Task: find the pressure that gave CaTi2PbO6 (P4/mmm) a volume per atom of 11.49 Å³, to within 0.02 Å³. The calculations were done with PBEsol in VASP. The available settings were 0, 2, 4 and 8 GPa, and no calculations were made between or beyond them.

We began at 0 GPa and obtained 11.72 Å³.

The result so far was too high. Since pressure lowers the volume per atom, the next run used 4 GPa, which gave 11.48 Å³. With the result inside the tolerance around the target of 11.49 Å³, the search finished after two runs.